Finding a suitable band gap among crystals that contain aluminium

Among 10 crystals that contain aluminium, we search for one whose band gap equals 5.6 eV to within 0.2 eV. Each candidate is calculated in turn with B1WC in VASP. Structural relaxation had been carried out beforehand with r2SCAN, and these structures were used without change. The following table gives the mean atomic mass, already available for all candidates.

| candidate | mean atomic mass (u) |
|---|---|
| Al2InAsP2 (Cm) | 50.94 |
| Al5GaP6 (P-4m2) | 32.54 |
| AlIn2SbP2 (P3m1) | 73.39 |
| Al3GaOs2 (C2) | 88.52 |
| Al3GaFe2 (C2) | 43.73 |
| AlN (wurtzite) | 20.49 |
| Al5GaAs6 (P-4m2) | 54.51 |
| Al2O3 (R-3c) | 20.39 |
| AlAs (wurtzite) | 50.95 |
| Al6As5N (P31m) | 45.88 |

For crystals that contain aluminium, earlier results indicate that the band gap is mostly smaller where the mean atomic mass is higher. This relation helps in choosing which candidate to try. The first candidate is Al2O3, and its band gap comes out as 7.8 eV. As the value is too high, the next candidate should have a higher mean atomic mass. For Al3GaFe2, with 43.73 u, the calculation gives 1.0 eV. A straight line through the last two results puts the target at a mean atomic mass of about 27.94 u. Among the remaining candidates, Al5GaP6 comes nearest, at 32.54 u, and it gives 2.3 eV. Since the value is too low, we move to a crystal with a lower mean atomic mass, namely AlN at 20.49 u. Its result is 5.5 eV. That crystal meets the target within the tolerance, so the search concludes here, having taken four runs.